**Searching among crystals that contain phosphorus for a given effective hole mass**

Which of 11 crystals that contain phosphorus has an effective hole mass of 0.45 mₑ, give or take 0.01 mₑ? To answer this, we calculate the effective hole mass of one candidate after another, using PBE+D3 in GPAW 26.7.0.

Before starting, we gather the band gap of each candidate from earlier calculations in the following table.

```
candidate	structure	band gap (eV)
AlP	wurtzite	2.0
GaAlP2	P3m1	1.6
AlGa2In2P5	Cm	1.3
GaP	wurtzite	1.3
Ca2PI	R-3m	1.6
InP	wurtzite	0.6
BaLiGaP2	I-4m2	0.5
AlGa2In2As3P2	Cm	0.5
AlGa2InP4	P-4m2	1.4
Al2InP3	P3m1	1.3
MgZnPI	P3m1	0.8
```

We can guide the search with a trend seen in earlier results for crystals that contain phosphorus: where the band gap is larger, the effective hole mass is mostly larger as well.

The first candidate is GaP, and the calculation gives 0.24 mₑ. Because the value is below the target, we look for a larger band gap and take AlP (2.0 eV). Its result is 0.44 mₑ. This matches the target of 0.45 mₑ, so the search stops after two runs.